Question: which of 8 crystals that contain phosphorus has an effective electron mass of 0.359 mₑ, within 0.010 mₑ? The effective electron mass is calculated with PBE in VASP, one candidate at a time.

Table: band gap for each candidate, from earlier calculations.

```
candidate      structure  band gap (eV)
AlGa5P6               R3            1.4
Al5In3As2P6           C2            1.6
Al2In3P5            Imm2            1.2
Al8In2SbAs4P5         Cm            0.8
Al8AsP7               Cm            1.5
AlGa5As5P             Pm            0.5
Ga5As4P            I-4m2            0.4
Li2PdP2O7           Imma            0.9
```

The choice uses a trend from earlier results for crystals that contain phosphorus: where the band gap is larger, the effective electron mass is mostly larger.

For Li2PdP2O7, the first candidate, the effective electron mass is 3.441 mₑ. To lower the result, the next crystal has a smaller band gap: Ga5As4P, 0.4 eV, giving 0.026 mₑ. The last two results give a linear estimate of about 0.4 eV for the band gap. Among the rest, AlGa5As5P (0.5 eV) is nearest. It gives 0.037 mₑ. Since the value is too low, the next candidate has a larger band gap: Al8In2SbAs4P5, with 0.8 eV. Result: 0.354 mₑ. With this result the target 0.359 mₑ is met, and this crystal is the answer.